This section looks for the share of Ce replaced by Zr that gives CeAs (rock salt) a density of states near the Fermi level of 3.60 states/eV per atom, allowing a tolerance of 0.06 states/eV per atom. The calculations were carried out with PBEsol in the unnamed code. It should be said that runs could only be carried out at 0, 6.25, 12.5 and 25 %, and no intermediate settings were considered.

The search began with a run at 0 %, giving 4.10 states/eV per atom. The first run used the setting at one end of the available range, and the value it gave was too high. This meant that only the settings on one side of it were left to try, so the next run used 6.25 %, which gave 3.85 states/eV per atom.

The last two runs, joined by a straight line, point to about 12.5 %. At 12.5 %, the closest setting to that, the value is 3.63 states/eV per atom. This is close enough to 3.60 states/eV per atom to meet the tolerance, and so the search ended.